We look for the biaxial strain in the (001) plane that gives AlGa5P6 (C222) a volume per atom of 20.7 Å³, within 0.1 Å³. Each run is a PET-OMAD-S calculation in UPET 0.3.1. The available settings are -2.4, -1.2, 0, +1.2 and +2.4 %. No other values can be used.

The first run is at -2.4 %. It gives 19.7 Å³. With -1.2 % we get 19.9 Å³. We chose this setting because the last value was too low and stretching a crystal usually gives it more volume.

We draw a straight line through the last two results. It meets the target at about +3.6 %. We run at +2.4 %, the closest setting we have, and get 20.6 Å³. That meets the target of 20.7 Å³. No more runs are needed.